In this exercise, the elastic constant C44 of 8 crystals that contain tantalum is calculated one candidate at a time, using PET-OMat-S in UPET 0.3.1, until one comes within 3.0 GPa of 131.3 GPa.

The following table gives the formation energy for each candidate, as found in earlier calculations.

| candidate | formation energy (eV/atom) |
|---|---|
| Zr2TaSiC2 (P3m1) | -0.79 |
| Ta3Si5 (P4/mmm) | 0.06 |
| Zr2TaC (P6_3/mmc) | -0.35 |
| TaNi6Si3Ge3 (P-6m2) | -0.32 |
| Ta2VMoSi8 (P4/mmm) | -0.41 |
| Ta7Cu6 (R-3m) | 0.02 |
| Ta2Al3 (P4/m) | -0.25 |
| TaAl2Rh (P4/mmm) | -0.47 |

Among crystals that contain tantalum, a higher formation energy has mostly gone with a lower elastic constant C44 in earlier results. This helps us decide which candidate to try.

The search begins with Ta3Si5, for which the result is 49.8 GPa. The value lies below the target, and the next choice is therefore TaAl2Rh, with a lower formation energy of -0.47 eV/atom. Its result is 92.0 GPa. This is too low, so the next candidate should have a lower formation energy: Zr2TaSiC2, with -0.79 eV/atom. It gives 132.2 GPa. That matches the target of 131.3 GPa within the tolerance, and the search is complete after three runs.